Among 9 crystals that contain silicon, I searched for one with a mean nearest-neighbour distance of 2.554 Å, within 0.030 Å. The calculations used TPSS in VASP, one candidate per run.

Each candidate's mean atomic mass is already available. I list them below.

```
candidate,structure,mean atomic mass (u)
SrAl2Si2,P-3m1,39.6
NiSi2,fluorite,38.3
CoNiSiGe,P2_1,54.6
Au3Si,Fm-3m,154.7
SiGeO4,Cmmm,27.5
TiSiO4,Imm2,23.3
Si2Ge2SnC,Imm2,55.4
Si3GeO8,Cmmm,23.7
Pt4Si3Ge,P2_1/m,117.2
```

The choice was guided by earlier results for crystals that contain silicon. In those, a higher mean atomic mass mostly came with a larger mean nearest-neighbour distance. SiGeO4 came first. Its mean nearest-neighbour distance is 1.816 Å. That is too low. So the next candidate has a higher mean atomic mass: Au3Si, at 154.7 u. It gives 2.813 Å. The last two results, on a straight line, reach the target at a mean atomic mass near 121.7 u. Among the candidates left, Pt4Si3Ge is nearest with 117.2 u. It comes out at 2.449 Å. The short answer is that the search found nothing. In total it took three runs. Based on what we computed and on the search rule, the mean atomic mass we need lies between 117.2 u and 154.7 u. I went through the candidates we had not tried yet. None of them has a mean atomic mass in that range. The best we got was 2.449 Å, for Pt4Si3Ge.